# The biaxial strain in the (001) plane at which LaH2 (fluorite) reaches a given in-plane stress

The question here is what biaxial strain in the (001) plane brings the in-plane stress of LaH2 (fluorite) to 0.4 GPa, within 0.1 GPa. Runs with PET-MAD-S 1.6 in UPET 0.3.1 are used to find it. Calculations exist at -1, -0.5, +0.5 and +1 %. Settings in between were not run.

The search starts at +1 %, where the result is 0.9 GPa. At this point the value is too high. The search continues on the side given by the fact that more stretching needs more tensile stress, which leads to +0.5 % and a result of 0.4 GPa. That lies close enough to the target of 0.4 GPa, so no further runs are needed.